The pressure is varied until the volume per atom of GaAs (zinc blende) comes to 23.6 Å³, within 0.1 Å³. The runs use GFN1-xTB in tblite. The available settings are 0, 0.5, 1, 1.5 and 2 GPa, and no others can be run.

The first run, at 0 GPa, gives 24.1 Å³.

The current result is too high, and pressure lowers the volume per atom. The search therefore continues with 0.5 GPa, which gives 23.9 Å³.

The target is still ahead in the same direction. The next run is at 1 GPa. It gives 23.6 Å³.

That meets the target within the tolerance, so the search finishes with three runs.